Calculations with Stillinger-Weber in LAMMPS are used to find the share of Zn replaced by Hg at which the lattice parameter c of ZnCd3S4 (Cm) equals 7.04 Å to within 0.01 Å. Only the settings 0, 33.3, 66.7 and 100 % were available for the runs.

First, 33.3 % is tried, giving 7.06 Å. The value is too high. Which way to move is not yet known from one run, so 66.7 % is tried next and gives 7.10 Å. The last step went the wrong way, so the next run is at 0 %, on the other side. It gives 7.01 Å. The search ends without a match. Between 0 % and 33.3 %, which are neighbours among the available settings, the result passes the target of 7.04 Å, yet both values stay outside the tolerance. Of the two, 33.3 % comes closest, at 7.06 Å, and linear interpolation places the target near 20 %.